## Screening crystals of three elements for a target value of elastic constant C13

We seek, among 8 crystals of three elements, a crystal with an elastic constant C13 of 35.5 GPa to within 4.0 GPa. Each candidate is calculated in turn with optB88-vdW, using VASP.

For each of the candidates, the mean nearest-neighbour distance has been determined in previous calculations. The values are as follows.

```
candidate  structure  mean nearest-neighbour distance (Å)
GaBP2          P-4m2                               2.1251
Pb2TeSe         R-3m                               3.1507
CuPd2Sn       P4/mmm                               2.7961
GeCO4            I-4                               1.4695
Sn2TeSe         R-3m                               3.0825
AuPd2Sn       P4/mmm                               2.8534
Pb3SeS2        P-3m1                               3.0129
WSiGe           I4mm                               2.6489
```

Earlier results for crystals of three elements show that those with a larger mean nearest-neighbour distance mostly have a lower elastic constant C13. This guides the choice among the candidates.

A first calculation, for CuPd2Sn, gives 124.1 GPa.

Since the result exceeds the target, we turn to a larger mean nearest-neighbour distance and take Pb2TeSe, with 3.1507 Å, which gives 35.8 GPa.

With this value inside the tolerance, the crystal in question has been found.